**Selecting one of the crystals of space group F-43m that contain sulfur by its density**

Target: a density of 9.56 g/cm³ ± 0.20 g/cm³. Candidates: 14 crystals of space group F-43m that contain sulfur. Method: PBE, VASP 6.6.1, one candidate per run. The candidates with their known mean atomic mass are as follows.

```
candidate,mean atomic mass (u)
ZnS7,36
ZrTaS4,67
MgSeS4,39
PtSeS4,67
InReS4,72
Hf3S5,87
VMoS4,46
As5S,68
BiSbS4,76
TiSnS4,49
IrReS4,84
BeCd3S4,59
Zn3CuS4,48
WTeS4,73
```

Earlier results for crystals of space group F-43m that contain sulfur show that those with a higher mean atomic mass mostly have a higher density. This guides the choice of candidates.

InReS4 is calculated first, giving a density of 6.85 g/cm³. This is too low, so a crystal with a higher mean atomic mass is taken next: IrReS4, with 84 u. It gives 9.51 g/cm³. This crystal is therefore the one sought, and no further candidates are examined.